Calculations with PBEsol, run in SIESTA, are used here to find which of 16 crystals that contain germanium has a minimum direct gap of 1.4 eV, within a tolerance of 0.2 eV, testing one candidate at a time. For each of the candidates, the mean nearest-neighbour distance is known from previous calculations:

<table>
<tr><th>candidate</th><th>mean nearest-neighbour distance (Å)</th></tr>
<tr><td>SiGe (Pmma)</td><td>2.39</td></tr>
<tr><td>ZnGeO2 (Cmc2_1)</td><td>1.93</td></tr>
<tr><td>Zr3GeO8 (I-42m)</td><td>1.96</td></tr>
<tr><td>SiGe3 (P-3m1)</td><td>2.42</td></tr>
<tr><td>ZrGeO4 (P-4m2)</td><td>1.97</td></tr>
<tr><td>Ge2SnO6 (C2)</td><td>1.80</td></tr>
<tr><td>GeSe (R3m)</td><td>2.69</td></tr>
<tr><td>HfGeO4 (P6_3mc)</td><td>1.78</td></tr>
<tr><td>ZnGeP2 (I-42d)</td><td>2.36</td></tr>
<tr><td>ZnAl2GeO6 (I4/m)</td><td>1.88</td></tr>
<tr><td>La2MgGeO6 (R-3)</td><td>2.03</td></tr>
<tr><td>MgGeAs2 (Pna2_1)</td><td>2.49</td></tr>
<tr><td>Zr2HfGeO8 (I-42m)</td><td>1.96</td></tr>
<tr><td>GeN2 (Pa-3)</td><td>1.64</td></tr>
<tr><td>Si6GeSn (R3m)</td><td>2.41</td></tr>
<tr><td>ZnGeN2 (Pna2_1)</td><td>1.91</td></tr>
</table>

Earlier results for crystals that contain germanium show that those with a larger mean nearest-neighbour distance mostly have a smaller minimum direct gap. This trend guides the choice among the candidates. First in line is HfGeO4, with a result of 4.9 eV. The last result lies above the target, which calls for a larger mean nearest-neighbour distance. The candidate SiGe3, at 2.42 Å, yields 0.2 eV. Joining the last two results with a straight line points to a mean nearest-neighbour distance near 2.26 Å. The closest remaining candidate is ZnGeP2, at 2.36 Å, which yields 1.3 eV. The value now falls within the accepted range around the target, so this is the crystal the search was after.